Finding a crystal with a wanted formation energy among crystals that contain niobium

Among 11 crystals that contain niobium, I looked for one with a formation energy of -1.067 eV/atom, within 0.100 eV/atom, calculating the formation energy with MACE-MPA-0 in MACE for one candidate at a time.

From earlier calculations, the mean nearest-neighbour distance of every candidate is already known. The values are as follows.

| candidate | structure | mean nearest-neighbour distance (Å) |
|---|---|---|
| Na3Ta2NbO9 | P-3m1 | 2.16 |
| Na2TaNbO6 | Pm | 2.05 |
| Nb5N6 | P6_3/mcm | 2.17 |
| NbV2CN2 | Pm | 1.97 |
| NbP2 | I4/mmm | 2.66 |
| Ti2TaNbO8 | Pmmm | 2.00 |
| K2TaNbSe6 | Pmm2 | 2.66 |
| Nb3Cd | Pm-3n | 2.72 |
| ZrNb3O8 | Pmmm | 2.06 |
| TaNb2Co8Mo | P-4m2 | 2.49 |
| Sc2Nb2AlGa3Sb4 | Cm | 2.80 |

Among crystals that contain niobium, a larger mean nearest-neighbour distance has mostly gone together with a higher formation energy in earlier results, and this guided the search.

Starting with Nb3Cd, I obtained a formation energy of 0.173 eV/atom. The result being too high, the next candidate was TaNb2Co8Mo, which has a smaller mean nearest-neighbour distance (2.49 Å). It gave -0.128 eV/atom. As the value was too high, I moved to Na3Ta2NbO9, whose mean nearest-neighbour distance of 2.16 Å is smaller. It gave -2.719 eV/atom. Since this falls short of the target, I turned to a crystal with a larger mean nearest-neighbour distance, namely Nb5N6 (2.17 Å), and obtained -1.092 eV/atom. This is the crystal I was looking for, so the search ends here.